The goal is a density of states near the Fermi level of 1.561 states/eV per atom, within 0.030 states/eV per atom, for Ru (fcc). The setting to adjust is the thickness of a film with (001) faces, and each run uses PBE in Quantum ESPRESSO 7.5. Keep in mind that calculations are possible at 3.8, 9.5, 15.2 and 21 Å only.

The search begins at 21 Å, which gives 1.299 states/eV per atom. Since the starting setting was an extreme one and its result came out too low, the search can only move in one direction. Trying 15.2 Å gives 1.375 states/eV per atom. That moved in the right direction, though not far enough. Going further, to 9.5 Å, gives 1.544 states/eV per atom. That is close enough to 1.561 states/eV per atom to lie within the tolerance, so the search stops after three runs.